The question was at which strain along [010] under uniaxial stress the effective hole mass of ZrTiO4 (Pmmm) would be 2.061 mₑ, with a tolerance of 0.020 mₑ. It was answered by runs with r2SCAN in VASP. The available settings were limited to -2.4, -1.2, 0, +1.2 and +2.4 %, and no runs were made at other values.

Starting at 0 %, the calculation returned 2.207 mₑ. The result was too high, and by itself it could not show the direction to take. A run at +2.4 % followed and gave 2.514 mₑ. The straight line through the two most recent results crossed the target near -1.1 %. At -1.2 %, the nearest available setting, the result was 2.115 mₑ. The change was in the right direction but too small. A run further along, at -2.4 %, gave 2.056 mₑ. With this value inside the tolerance, the search was complete after four runs. An interpolation between the runs gave about -2.30 % as the setting for exactly 2.061 mₑ.